Target volume per atom for ZnAu4 (R-3m): search over biaxial strain in the (0001) plane

This search targets a volume per atom of 17.685 Å³, within 0.030 Å³, for ZnAu4 (R-3m), varying the biaxial strain in the (0001) plane. All runs use MACE-MPA-0 in MACE. Runs can be performed at -2.4, -1.2, 0, +1.2 and +2.4 %, and at no other setting.

Starting at 0 %, the calculation returns 17.519 Å³. It is known that stretching a crystal usually gives it more volume. As the value was too low, the search moved to +1.2 %, and the result was 17.684 Å³. The deviation from the target is within the tolerance. The search therefore ends.